The aim is to find, among 9 crystals that contain nickel, one with a heat capacity at 300 K of 23.85 J/(K·mol of atoms) within 0.09 J/(K·mol of atoms). Candidates are calculated one after the other with PBEsol in VASP 6.6.1.

The known mean atomic mass of the candidates is as follows.

```
candidate,structure,mean atomic mass (u)
TiAlNi2,Heusler,48.06
Ti2NiPtGe2,P-4m2,82.46
LuNi2Si2,I4/mmm,69.71
NiRu2Mo,P-6m2,89.20
Ni4Si5Ge3,P-43m,49.42
BeNi,CsCl type,33.85
NiIr3,P-6m2,158.84
NiAs,NiAs type,66.81
InNiSb,half-Heusler,98.42
```

Earlier results for crystals that contain nickel show that those with a higher mean atomic mass mostly have a higher heat capacity at 300 K. This trend guides the choice of candidates.

The first candidate is InNiSb, with a heat capacity at 300 K of 25.02 J/(K·mol of atoms).

The value is too high, so we turn to LuNi2Si2, whose mean atomic mass is lower at 69.71 u. Its result is 22.83 J/(K·mol of atoms).

Joining the last two results by a straight line gives about 83.08 u as the mean atomic mass for the target. Ti2NiPtGe2, with 82.46 u, is nearest among those left and gives 23.09 J/(K·mol of atoms).

This is too low, so a crystal with a higher mean atomic mass is next: NiRu2Mo, with a mean atomic mass of 89.20 u. It gives 24.80 J/(K·mol of atoms).

For the target of 23.85 J/(K·mol of atoms), the computed values and the search rule place the required mean atomic mass between 82.46 u and 89.20 u. No remaining candidate has mean atomic mass in this range, so the search was stopped after four runs. The nearest value obtained was 23.09 J/(K·mol of atoms), for Ti2NiPtGe2.